**Finding the right share of Al replaced by In for a target density of Al3Ni (R-3m)**

We want to find the share of Al replaced by In at which Al3Ni (R-3m) has a density of 7.60 g/cm³, to within 0.20 g/cm³. The calculations use vdW-DF-cx in SIESTA. Keep in mind that the runs are limited to 0, 33.3, 50, 83.3 and 100 %.

Our first calculation is at 33.3 %, and it gives 5.69 g/cm³. This lies below the target. To see which way the value moves, we run at 0 % as well and get 4.01 g/cm³. A linear estimate from the last two points puts the target near 71 %, so we run at 83.3 %, the closest setting, and get 7.56 g/cm³. This is within the tolerance, and no further runs are needed.